# Selecting from crystals that contain aluminium by formation energy

We search 12 crystals that contain aluminium for a formation energy of -0.45 eV/atom. The tolerance is 0.05 eV/atom. Candidates are calculated one after the other with PET-OMAD-S in UPET 0.3.1. We already know the mean atomic mass of all candidates. The table shows it.

| candidate | mean atomic mass (u) |
|---|---|
| AlInS3 (Cc) | 47.6 |
| Al2CuAg (P2/m) | 56.3 |
| Al2Ga2Sb3P (Amm2) | 73.7 |
| YSc2AlN4 (I4/mmm) | 32.7 |
| TiAlCuIr (F-43m) | 82.7 |
| ScAlPd2 (Heusler) | 71.2 |
| Al2Ga3InAs6 (P3m1) | 69.0 |
| MgHfAl4N6 (Cm) | 32.9 |
| AlIn3N4 (P3m1) | 53.4 |
| AlGa2In3As6 (C222) | 80.0 |
| Ta3Nb3Al2 (R32) | 109.4 |
| Al5In2P7 (R3m) | 41.5 |

This trend holds for crystals that contain aluminium in earlier results: a higher mean atomic mass mostly means a higher formation energy. It guides the next choice.

The search begins with YSc2AlN4, which gives -1.69 eV/atom.

Below the target, the search moves to a higher mean atomic mass and takes AlGa2In3As6 (80.0 u). This gives -0.26 eV/atom.

By a straight line through the last two points, the target lies near a mean atomic mass of 73.7 u. We take Al2Ga2Sb3P, with 73.7 u, and obtain -0.16 eV/atom.

Against expectation, Al2Ga2Sb3P moved the result away from the target. Mean atomic mass is only part of the picture. The search continues. Since the value is too high, we try Al2CuAg. Its mean atomic mass of 56.3 u is lower. The result is -0.09 eV/atom.

For Al2CuAg, the value went the wrong way. The mean atomic mass alone does not decide the result. We continue. Since the value is too high, we try Al5In2P7. Its mean atomic mass of 41.5 u is lower. The result is -0.44 eV/atom.

The result is close enough to -0.45 eV/atom, so this is the crystal looked for.